We determine the biaxial strain in the (11-20) plane at which In5P3N2 (R3m) has a volume per atom of 21.58 Å³. The tolerance is 0.04 Å³. Calculations use PET-OMat-S as implemented in UPET 0.3.1. Calculations are available only at -3, -2, -1 and 0 %.

At 0 %, the first calculation yields 22.10 Å³.

The current result is too high. It is known that stretching a crystal usually gives it more volume. This points to -2 %, which yields 21.58 Å³.

The search is complete after two runs, as this result lies within the tolerance.